The biaxial strain in the (001) plane is sought at which the minimum direct gap of Al5GaAs3P3 (Cm) reaches 1.578 eV, within 0.010 eV. This is answered by calculations with PBE in VASP. Only the settings -1, 0, +1 and +2 % are available for runs.

At 0 %, a first value of 1.633 eV is obtained. Too high a value is obtained. One run does not show the direction. A second run is therefore made at +1 %, with 1.575 eV. With this, the tolerance is met after two runs. No further runs are made. The exact target, 1.578 eV, is expected at about +0.95 % by interpolation between the runs.